The aim here is to find the pressure at which AlNi (CsCl type) attains a Drude plasma energy of 7.318 eV, to within 0.008 eV. The answer comes from calculations with PBEsol, run in VASP 6.6.1. Calculations are available only at the following settings: 0, 2, 4 and 8 GPa.

The first run, at 4 GPa, gives 7.357 eV.
This is too high, and a single run does not show which way to go, so a second run is made at 8 GPa. It gives 7.433 eV.
A straight line through the last two runs reaches the target at about 1.9 GPa. The nearest available setting is 2 GPa, which gives 7.313 eV.
This meets the target within the tolerance, and three runs were needed in all.

The following table summarises each of these runs in turn, from the first to the last.

| pressure (GPa) | Drude plasma energy (eV) |
|---|---|
| 4 | 7.357 |
| 8 | 7.433 |
| 2 | 7.313 |